# Log: mean nearest-neighbour distance of CaMgCd2Cl8 (P2/m) as a function of shear strain between [010] and [100]

Goal: a mean nearest-neighbour distance of 2.622 Å for CaMgCd2Cl8 (P2/m), within 0.001 Å, by tuning the shear strain between [010] and [100]. Calculations: optB88-vdW in SIESTA 5.4.2. I can only run the calculations at 0, +1.12, +2.25 and +3.38 %.

Run 1 at 0 %: 2.631 Å.

My starting point was already at the end of the range, and the result there was too high. That leaves only one direction to go, so the next run was +1.12 %, which gave 2.628 Å.

Drawing a straight line through the last two points puts the target near +3.4 %. At +3.38 %, the nearest available, the result is 2.622 Å.

This is within tolerance, so the search ends after three runs.

Here are all the runs described above, in the order I made them.

| strain (%) | mean nearest-neighbour distance (Å) |
|---|---|
| 0 | 2.631 |
| 1.12 | 2.628 |
| 3.38 | 2.622 |